## Screening mercury-doped crystals for a given change in volume per atom

This section describes how I searched 13 mercury-doped crystals for a change in volume per atom of 0.6 % (within 0.1 %), computing the change in volume per atom for each candidate in turn with PBEsol in VASP. The table below gives the distance to the site's neighbours of every candidate, taken from earlier calculations.

| candidate | crystal structure | defect | mean distance to neighbours (Å) |
|---|---|---|---|
| Ga2InN3 | P3m1 | Hg-doped, cell of 24 atoms | 2.2113 |
| La2Al3In | Pmm2 | Hg-doped, cell of 24 atoms | 2.7088 |
| ZnCd7Se8 | P3m1 | Hg-doped, cell of 48 atoms | 2.6480 |
| Al2GaN3 | P3m1 | Hg-doped, cell of 24 atoms | 2.1893 |
| LuAl3O6 | R3 | Hg-doped, cell of 40 atoms | 2.2700 |
| TlBiSe2 | R-3m | Hg-doped, +2% biaxial strain in the (0001) plane, cell of 28 atoms | 3.1185 |
| Cu2ZnSnSe4 | I-42m | Hg-doped, cell of 32 atoms | 2.6368 |
| CaAgPO4 | Cmcm | Hg-doped, cell of 28 atoms | 2.5648 |
| ZnCd3Se4 | P-43m | Hg-doped, cell of 32 atoms | 2.6576 |
| KMgF3 | cubic perovskite | Hg-doped, cell of 35 atoms | 2.8440 |
| LiTaO3 | R3c | Hg-doped, cell of 40 atoms | 2.5521 |
| Al2In2SbAs3 | R3m | Hg-doped, cell of 32 atoms | 2.7008 |
| GaCuSn2O6 | R3 | Hg-doped, cell of 40 atoms | 2.3793 |

In earlier results for mercury-doped crystals, the ones whose distance to the site's neighbours is larger mostly have a change in volume per atom that is smaller. This trend, which I apply only within mercury-doped crystals, guided the choice.

The change in volume per atom of Hg-doped ZnCd3Se4, the first candidate, is 1.6 %. To bring the result down, I turned to Hg-doped KMgF3, which has a larger distance to the site's neighbours of 2.8440 Å. Its result is 0.3 %. The last two results, joined by a straight line, point to a distance to the site's neighbours of about 2.8010 Å. Among those left, Hg-doped La2Al3In is closest, at 2.7088 Å. It yields 0.7 %. This crystal is therefore the one I was looking for.